**Biaxial strain in the (0001) plane required for a chosen maximum zone-centre phonon frequency without LO shift in In2AsP (P3m1)**

We looked for the biaxial strain in the (0001) plane that brings the maximum zone-centre phonon frequency without LO shift of In2AsP (P3m1) to 319.2 cm⁻¹ (tolerance 0.6 cm⁻¹), calculating with r2SCAN in the unnamed code. The settings open to us are limited to 0, +1, +2 and +3 %.

The run at 0 % comes out at 327.7 cm⁻¹. Starting from an extreme setting gave a value above the target. That leaves only the settings on one side, and +1 % comes next, at 324.3 cm⁻¹. That step went the right way but not far enough, so we moved on to +3 %, which gives 317.9 cm⁻¹. Since +1 % and +3 % bracket the target, the next run is at +2 %, which gives 321.0 cm⁻¹. No available setting hits 319.2 cm⁻¹ closely enough. It sits between the values for the neighbouring settings +2 % and +3 %, with +3 % the closer at 317.9 cm⁻¹. A linear estimate between the two reaches the target at about +2.6 %.